# Pressure as a control parameter for the lattice parameter a of BaPbNCl (Pmm2)

The target is a lattice parameter a of 3.67 Å for BaPbNCl (Pmm2), with an accepted deviation of 0.01 Å. The required pressure is found from a series of PBEsol calculations in the unnamed code. Only the settings 0, 1.5, 3, 4.5 and 6 GPa are available for runs.

The initial setting is 0 GPa, for which the calculation gives 3.79 Å. Because pressure usually shortens the lattice parameters and the current value is too high, 1.5 GPa is chosen for the next run. It yields 3.74 Å.

A straight line through the last two runs reaches the target at about 3.6 GPa. The nearest available setting, 3 GPa, is used next and gives 3.70 Å. The last two runs are joined by a straight line, which meets the target at roughly 4.1 GPa. A run at 4.5 GPa, the nearest available setting, yields 3.67 Å. This result is accepted as within the tolerance, and the search is concluded.